We determine the biaxial strain in the (001) plane at which the mean nearest-neighbour distance of ZrHfO4 (Pc) reaches 2.0428 Å, within 0.0008 Å, using PET-OMAD-S+D3(BJ) calculations in UPET. Calculations are available only at -1.5, -1, -0.5 and 0 %.

We begin at 0 %, which gives 2.0529 Å.
It is known that stretching a crystal usually moves its atoms apart. As the result was too high, the search moved to -0.5 % and obtained 2.0488 Å.
A straight line through the two most recent points meets the target near -1.23 %. The run at -1 %, the nearest possible setting, yields 2.0445 Å.
We continue in the same direction to -1.5 %, since the previous step did not go far enough. This gives 2.0403 Å.
Between -1.5 % and -1 %, two adjacent settings, the result passes through 2.0428 Å without either run falling within the tolerance. The search thus ends without a match. The nearest result, 2.0445 Å, belongs to -1 %, and interpolation places the target at about -1.20 %.